Find the biaxial strain in the (111) plane for which the mean nearest-neighbour distance of Mg3NF3 (Pm-3m) equals 2.0970 Å, within 0.0030 Å. The calculations use PBEsol and run in VASP. A calculation is possible at -1.2, 0, +1.2 and +2.4 %, but at no other setting.

First, a run at +2.4 %. This gives 2.1312 Å. The value so far is too high. We know that stretching a crystal usually moves its atoms apart. So the next setting is 0 %, on the side this points to. It gives 2.1052 Å. The last two runs define a straight line. On it, the target lies at roughly -0.8 %. The closest setting we can use is -1.2 %, which gives 2.0925 Å. Compare the neighbouring settings -1.2 % and 0 %. One result lies above 2.0970 Å and one below. Neither is within the tolerance, so no setting fits. The nearer result belongs to -1.2 %: 2.0925 Å. A straight line between them meets the target at about -0.8 %.